The task is to pick, from 11 crystals that contain phosphorus, a crystal whose minimum direct gap is 1.230 eV, within 0.060 eV. The minimum direct gap is computed with r2SCAN in GPAW, one candidate after another. Before these calculations, the structures had been relaxed with a different method, PBE. The table below lists the mean atomic mass of each candidate, which is known in advance.

<table>
<tr><th>candidate</th><th>mean atomic mass (u)</th></tr>
<tr><td>Al2AsP (R3m)</td><td>39.96</td></tr>
<tr><td>Li2Zn2AsP (R3m)</td><td>41.76</td></tr>
<tr><td>Al3Ga2As2P3 (Imm2)</td><td>46.32</td></tr>
<tr><td>In3AsP2 (P3m1)</td><td>80.22</td></tr>
<tr><td>Al7InAs3P5 (Cm)</td><td>42.71</td></tr>
<tr><td>K2Mg2SbP (P3m1)</td><td>46.59</td></tr>
<tr><td>AlIn4P5 (I-4)</td><td>64.11</td></tr>
<tr><td>Al2Ga2AsP3 (Cm)</td><td>45.16</td></tr>
<tr><td>Al2GaInP4 (P-42m)</td><td>45.30</td></tr>
<tr><td>LiP5 (Pna2_1)</td><td>26.97</td></tr>
<tr><td>GaIn2P3 (Cc)</td><td>65.38</td></tr>
</table>

Earlier results for crystals that contain phosphorus suggest that a higher mean atomic mass usually goes with a smaller minimum direct gap, and we use that to guide the choice.

First up is Al3Ga2As2P3, and its minimum direct gap is 1.963 eV.

The value is above the target. A crystal with a higher mean atomic mass is needed, so I took AlIn4P5 (mean atomic mass of 64.11 u), and it gives 1.373 eV.

A straight line through the last two results puts the target at a mean atomic mass of about 68.42 u. Of the remaining candidates, GaIn2P3 is closest, at 65.38 u, and it gives 1.240 eV.

That is within tolerance, so this crystal is the answer to the search.